Using PBEsol in VASP 6.6.1, we look for the biaxial strain in the (001) plane at which the density of HfTi2NbSi4 (Pmmm) equals 6.417 g/cm³ to within 0.010 g/cm³. Keep in mind that calculations are available only at -2, -1, 0, +1 and +2 %, so the answer has to be one of these settings.

We start at 0 % and obtain 6.543 g/cm³. So far the result is too high. Recall that stretching a crystal usually lowers its density. Following that, we try +2 % next and obtain 6.421 g/cm³. This meets the target of 6.417 g/cm³ within the tolerance, so no further runs are needed.